**ScNbO4 (P-4m2): the density as a function of the pressure**

The task is to determine the pressure that brings the density of ScNbO4 (P-4m2) to 5.292 g/cm³ ± 0.010 g/cm³, by calculations with PET-OMat-S+D3(BJ) in UPET 0.3.1. Results can be obtained at 0, 2, 4 and 8 GPa, but not at intermediate settings.

The search begins at 0 GPa, which gives 5.203 g/cm³.

So far the result is too low. It is known that pressure raises the density. The search therefore moves to 2 GPa, which gives 5.260 g/cm³.

By a linear estimate from the two most recent runs, the target lies at about 3.1 GPa. At 4 GPa, the nearest available setting, the result is 5.315 g/cm³.

The search ends without a match. Settings 2 GPa and 4 GPa are neighbours, and their results bracket the target of 5.292 g/cm³. Neither is within the tolerance. The nearest result is 5.315 g/cm³, from 4 GPa. Linear interpolation places the target at about 3.2 GPa.

Below, the same runs appear in tabular form, earliest first.

```
pressure (GPa)  density (g/cm³)
0                         5.203
2                         5.260
4                         5.315
```